The formation energy of crystals that contain bismuth: finding a suitable crystal

The problem is to find which of 12 crystals that contain bismuth has a formation energy of -1.9108 eV/atom, within 0.0800 eV/atom. The formation energy is calculated with SCAN+rVV10 in VASP 6.6.1, for one candidate at a time.

We have at our disposal the mean atomic mass of each candidate, listed in the table below.

| candidate | mean atomic mass (u) |
|---|---|
| TiBiO3 (R-3c) | 60.97 |
| In2Bi2Te5S (Pm) | 131.77 |
| In2BiSb (P-4m2) | 140.09 |
| GaWBiO6 (P312) | 62.06 |
| GaBiTeO6 (P312) | 55.81 |
| In2BiAs (P-4m2) | 128.39 |
| InBiTeS2 (Pm) | 103.10 |
| GaBiSO6 (P312) | 45.20 |
| Bi4Te4SeS (P2/m) | 145.74 |
| In2Bi2Te3S3 (Pm) | 112.66 |
| InBiSe3 (R3m) | 112.14 |
| BiVO4 (I4_1/amd) | 53.99 |

Earlier results for crystals that contain bismuth show that those with a higher mean atomic mass mostly have a higher formation energy as well. This guides the choice of the next candidate.

The search starts at TiBiO3, whose calculated formation energy is -2.2380 eV/atom.

As the result is too low, we proceed to GaWBiO6, whose mean atomic mass of 62.06 u is higher. The calculation gives -1.9629 eV/atom.

This crystal is therefore the one sought, and the search ends here.